The goal is a density of 5.18 g/cm³, within 0.01 g/cm³, for ZnCdSeS (P3m1), and the setting we vary is the biaxial strain in the (11-20) plane. All runs use LDA in VASP 6.6.1. The settings open to us are -1.5, 0, +1.5 and +3 %, and no runs are possible in between.

At 0 %, the first calculation yields 5.26 g/cm³.

Our current value is too high. Physics points the way here: stretching a crystal usually lowers its density. Following that, we moved to +1.5 % and obtained 5.18 g/cm³.

That is close enough to the target of 5.18 g/cm³, and no further runs are needed.